Which of the 11 crystals that contain oxygen reaches a maximum zone-centre phonon frequency without LO shift of 746 cm⁻¹, within 30 cm⁻¹? To answer this, r2SCAN calculations in the unnamed plane-wave code are run for one candidate at a time.

The table below lists the mean nearest-neighbour distance for each candidate, taken from earlier calculations.

```
candidate                 mean nearest-neighbour distance (Å)
Sr2ZrTiO6 (I4/m)                                         2.11
KLaTi2O6 (Fm-3m)                                         2.11
SnPb3O4 (I4mm)                                           2.24
AlBO3 (R-3c)                                             1.49
CaCuO2 (P4/mmm)                                          2.06
In2CdSiO6 (R-3)                                          1.91
CaMg2ZnCd2O6 (Cm)                                        2.02
KTaO3 (cubic perovskite)                                 2.16
CdSiO3 (R-3)                                             1.86
Ca2PH3O6 (P-62m)                                         1.40
ScInSi2O7 (C2)                                           1.71
```

The choice draws on earlier results for crystals that contain oxygen: those with a larger mean nearest-neighbour distance mostly show a lower maximum zone-centre phonon frequency without LO shift. The first candidate is ScInSi2O7, with a maximum zone-centre phonon frequency without LO shift of 1151 cm⁻¹. Too high. Next comes CdSiO3, whose mean nearest-neighbour distance is larger, at 1.86 Å, and its result is 789 cm⁻¹. A straight line through the last two results puts the target at a mean nearest-neighbour distance of about 1.88 Å. Of those left, In2CdSiO6 comes nearest (1.91 Å), and it gives 737 cm⁻¹. This crystal is the one the search was looking for, found after three runs.